**Matching a prescribed electron affinity within a set of films with (010) faces**

The question here is which of 15 films with (010) faces has an electron affinity of 6.689 eV, within 0.100 eV. The electron affinity is calculated for one candidate at a time with HSE06@PBE in GPAW. All calculations start from structures relaxed earlier with PBE.

Values of the band gap, known from earlier calculations, are collected below for all candidates.

<table>
<tr><th>candidate</th><th>crystal structure</th><th>film</th><th>band gap (eV)</th></tr>
<tr><td>Ag2O3(010)</td><td>Fdd2</td><td>13.0 Å</td><td>1.19</td></tr>
<tr><td>MgZnO2(010)</td><td>Pmc2_1</td><td>17.0 Å</td><td>3.67</td></tr>
<tr><td>SnSiO4(010)</td><td>Cmmm</td><td>16.3 Å</td><td>3.06</td></tr>
<tr><td>HfSiO4(010)</td><td>Cmmm</td><td>13.1 Å</td><td>3.49</td></tr>
<tr><td>Ga2InN3(010)</td><td>Cm</td><td>10.0 Å</td><td>1.70</td></tr>
<tr><td>NbBiO4(010)</td><td>P2/c</td><td>11.5 Å</td><td>4.10</td></tr>
<tr><td>CsPbBr3(010)</td><td>Pnma</td><td>4.7 Å</td><td>4.65</td></tr>
<tr><td>HfO2(010)</td><td>Pca2_1</td><td>5.1 Å</td><td>5.17</td></tr>
<tr><td>BaSeS(010)</td><td>Cc</td><td>9.9 Å</td><td>2.24</td></tr>
<tr><td>Ga2S3(010)</td><td>Cc</td><td>6.6 Å</td><td>2.98</td></tr>
<tr><td>ZnSiN2(010)</td><td>Pna2_1</td><td>12.6 Å</td><td>3.86</td></tr>
<tr><td>AlH3(010)</td><td>Pnnm</td><td>11.1 Å</td><td>3.93</td></tr>
<tr><td>ZnAs(010)</td><td>Pbca</td><td>3.7 Å</td><td>1.70</td></tr>
<tr><td>AlBN2(010)</td><td>Cm</td><td>8.2 Å</td><td>3.22</td></tr>
<tr><td>Ga2Te3(010)</td><td>Cc</td><td>6.4 Å</td><td>1.20</td></tr>
</table>

As earlier results for films with (010) faces show, those with a larger band gap tend to have a smaller electron affinity, which serves as a guide in choosing candidates. A first calculation for Ga2Te3(010) yields 4.211 eV. Since the value is too low, a crystal with a smaller band gap is chosen next. This is Ag2O3(010), with 1.19 eV, and it gives 6.678 eV. This crystal is therefore the one that was sought.